To find a crystal among 10 crystals that contain gallium whose formation energy equals -0.348 eV/atom within 0.040 eV/atom, we calculated the formation energy candidate by candidate using SevenNet-l3i5 in SevenNet 0.13.0.

Earlier calculations provide the volume per atom for each candidate, and these values are collected in the following table.

```
candidate          structure  volume per atom (Å³)
Sc3GaN4                 Cmmm                11.218
Ga3AlAs4                Pmm2                23.814
GaIn2Sb3               P-3m1                27.564
Al2Ga2InSb4As             Cm                29.854
Al2Ga2InSb2As3            Cm                27.266
GaCd4CuO6               P2/m                12.712
Mn3Ga                 I4/mmm                12.150
AlGaAu          half-Heusler                19.208
ScGa3N4                Pm-3m                10.376
NbGaGeC                  R3m                17.343
```

Earlier results for crystals that contain gallium link a larger volume per atom to a higher formation energy in most cases, and this tendency served as a guide in choosing among them.

The search started with Al2Ga2InSb2As3, whose formation energy comes out as -0.276 eV/atom. This is above the target, so we turned to a crystal with a smaller volume per atom, namely AlGaAu (19.208 Å³), which gives -0.337 eV/atom. This candidate is accordingly the crystal in question, which brought the search to an end.